At which biaxial strain in the (0001) plane does the volume per atom of Al2Ga2InN5 (R3m) reach 9.53 Å³, within 0.03 Å³? We answer this with LDA calculations in VASP 6.6.1. The search is limited to -2, -1, 0, +1 and +2 %. Runs at other settings are not possible.

Starting at -1 % yields 9.22 Å³.

The current value is too low, and stretching a crystal usually gives it more volume. We therefore try +1 % and get 9.53 Å³. This is within the tolerance, so the search ends.